At which biaxial strain in the (001) plane does the band gap of In2O3 (Pbca) reach 0.612 eV, within 0.020 eV? Calculations with PBE in VASP answer this. Each candidate setting must come from this list: -3, -1.5, 0, +1.5 and +3 %.

The first run, at 0 %, gives 0.856 eV. Too high. To find the direction, we add a run at +1.5 % and obtain 0.733 eV. A linear estimate from the last two results points to about +3.0 %. We run the closest setting, +3 %, and get 0.601 eV. That meets the target of 0.612 eV within the tolerance, so no further runs are needed.